At which pressure does the lattice parameter c of V3Sn (P6_3/mmc) come to 4.407 Å, within 0.003 Å? I used PBEsol calculations in Quantum ESPRESSO to find out. I can only run the calculation at the following settings: 0, 2, 4 and 8 GPa.

My first run was at 0 GPa, and the result is 4.468 Å. The current value is too high. From physics, pressure usually shortens the lattice parameters. The next setting is therefore 2 GPa, and there the value is 4.452 Å. A straight line through the two latest runs points to about 7.6 GPa. The nearest available setting is 8 GPa, where I obtained 4.408 Å. The result meets the target of 4.407 Å within the tolerance, so the search ends after three runs.